At which pressure does the lattice parameter a of Y2PTe2S (P-3m1) reach 3.850 Å, within 0.009 Å? Calculations with r2SCAN in VASP 6.6.1 answer this. Each run must use one of the following settings: 0, 2, 4 and 8 GPa.

The first run, at 0 GPa, gives 3.949 Å.

The current value is too high. Since pressure usually shortens the lattice parameters, the next run uses 4 GPa, which gives 3.851 Å.

The tolerance is met, which completes the search after two runs.